The question is at which share of As replaced by N the volume per atom of GaAs (zinc blende) reaches 13.7 Å³, within 0.6 Å³. Calculations with PET-MAD-S 1.6 in UPET 0.3.1 answer it. Runs are possible only at the following settings: 0, 25, 50, 75 and 100 %.

A first run at 50 % gives 16.5 Å³. The result lies above the target. The direction of change is not yet known. A second run follows at 25 %. It gives 19.4 Å³.

A linear estimate from the last two runs gives about 74 %. The closest setting available is 75 %. The run there gives 13.9 Å³. The target of 13.7 Å³ is met within the tolerance. The search stops here.